# Screening crystals that contain tantalum by shear modulus

We looked for a crystal among 11 crystals that contain tantalum whose shear modulus is 180.95 GPa, within 6.00 GPa, calculating one candidate at a time using PET-MAD-S 1.6 in UPET 0.3.1. Earlier calculations give the following values of volume per atom for the candidates.

```
candidate             volume per atom (Å³)
Ta2NbAl12W (Pmmm)                     15.4
Ti2TaWN2 (P4mm)                       12.2
Li2TaNbN2Cl2 (P-6m2)                  13.2
ZrTa2Au (Ama2)                        18.7
Ta2Nb2CN3 (P3m1)                      11.1
TaW2Mo2C5 (P-6m2)                     10.7
HfTa2CN2 (P3m1)                       11.2
TaNbC2 (Fd-3m)                        11.2
TaAl2WN4 (P3m1)                       11.4
HfTaV4 (R-3m)                         15.6
Ta2WCN2 (P-6m2)                       10.8
```

The choice is guided by earlier results for crystals that contain tantalum. In these, crystals with a larger volume per atom mostly have a lower shear modulus.

The search begins with TaW2Mo2C5, which gives 199.63 GPa. Above the target, so the search turns to a larger volume per atom. For TaAl2WN4, with a volume per atom of 11.4 Å³, the result is 120.28 GPa. A straight line through the last two results puts the target at a volume per atom of about 10.9 Å³. Of the crystals left, Ta2WCN2 comes nearest (10.8 Å³), and it gives 181.97 GPa. The search is finished: this is the crystal that was sought, found after three runs.